## Searching crystals of space group Pm-3m for a wanted longitudinal speed of sound

Among 13 crystals of space group Pm-3m, we look for one that reaches a longitudinal speed of sound of 8.19 km/s, within 0.10 km/s, calculating each candidate with PET-OMat-S in UPET 0.3.1. Earlier calculations provide the following values of the volume per atom for the candidates.

| candidate | volume per atom (Å³) |
|---|---|
| Fe3GeC | 10.3 |
| Zn4TeSe3 | 20.8 |
| Sn3PbS4 | 25.5 |
| ZnCr3N | 11.3 |
| Sn3PbSe4 | 28.4 |
| La3InN | 27.2 |
| Na8SeS3 | 24.4 |
| MnAlCo2 | 11.6 |
| Fe14CoPd | 11.9 |
| Hf4CN3 | 11.9 |
| MgMn3C | 11.8 |
| TiCr3N4 | 9.0 |
| Sn4TeS3 | 27.2 |

Earlier results for crystals of space group Pm-3m show that those with a larger volume per atom mostly have a lower longitudinal speed of sound, and this guides the choice of the next candidate.

Starting with Hf4CN3, we find a longitudinal speed of sound of 5.88 km/s. This is too low, so the next candidate has a smaller volume per atom: Fe3GeC, with 10.3 Å³. It gives 6.66 km/s. The value falls short, so the search moves to a smaller volume per atom. TiCr3N4, at 9.0 Å³, returns 8.25 km/s. The crystal thus fulfils the condition, and the search ends after three runs.